Among 9 point defects in crystals that contain mercury, we look for a change in volume per atom of 1.2 %, within 0.2 %. One candidate at a time, PBE+D3(BJ) calculations in CP2K 2026.2 give the change in volume per atom.

For each candidate, we already know the distance to the site's neighbours from previous calculations. The table collects these values.

| candidate | crystal structure | defect | mean distance to neighbours (Å) |
|---|---|---|---|
| MgHgSe2 | P-4m2 | Sb-doped, cell of 32 atoms | 2.7495 |
| CdHg5S6 | Pm | 20% Al | 2.3374 |
| Hg2TeS | P3m1 | Ag-doped, cell of 36 atoms | 2.6686 |
| ZnCd2HgTe4 | I-4 | Ga-doped, cell of 32 atoms | 2.7816 |
| Zn2HgTe2Se | I-4m2 | Li-doped, cell of 30 atoms | 2.6386 |
| ZnCd2Hg3Se6 | Cm | 16.7% Cl | 3.0246 |
| Cu10Hg2Sb4S13 | I-42m | Ca-doped, cell of 29 atoms | 2.7229 |
| BaHg | CsCl type | Cd-doped, cell of 32 atoms | 3.6385 |
| HgCdSe2 | P3m1 | 11.1% In | 2.6604 |

We choose candidates using a trend from earlier results for point defects in crystals that contain mercury: where the distance to the site's neighbours is larger, the change in volume per atom is mostly larger.

We begin with CdHg5S6 with 20% Al and obtain a change in volume per atom of −2.4 %.

This is too low, so we move to a crystal with a larger distance to the site's neighbours: Sb-doped MgHgSe2, with 2.7495 Å. It gives 1.3 %.

That makes this crystal the one we want, and we stop here.